Li2O (antifluorite): the pressure required for a prescribed density

To determine at which pressure the density of Li2O (antifluorite) comes to 2.08 g/cm³ (within 0.01 g/cm³), we performed a series of PET-MAD-S 1.6 calculations with UPET. Runs can be carried out only at 0, 3, 6 and 9 GPa, with no intermediate settings.

The search starts at 9 GPa with a result of 2.27 g/cm³.

So far the value is too high. It is known that pressure raises the density, and the search therefore continues with 6 GPa, for which we obtain 2.21 g/cm³.

From a straight line through the last two points, the target should lie at roughly -0.5 GPa. The run at 0 GPa, the nearest setting available, yields 2.08 g/cm³.

This value is within the tolerance, so the search ends after three runs.